Goal: a mean nearest-neighbour distance of 2.153 Å for ScN (P6_3/mmc), within 0.001 Å, set by strain along [0001] under uniaxial stress. All runs are PET-MAD-S 1.6 calculations in UPET 0.3.1. The available settings are limited to -3, -2, -1 and 0 %. No other values can be run.

Starting at 0 % gives 2.139 Å. The opening run at the end of the available range fell short of the target. With one side excluded, −2 % is tried next. It gives 2.148 Å. A straight-line estimate gives about −3.1 %. The nearest setting, −3 %, yields 2.153 Å. That meets the target within the tolerance. The search stops here after three runs.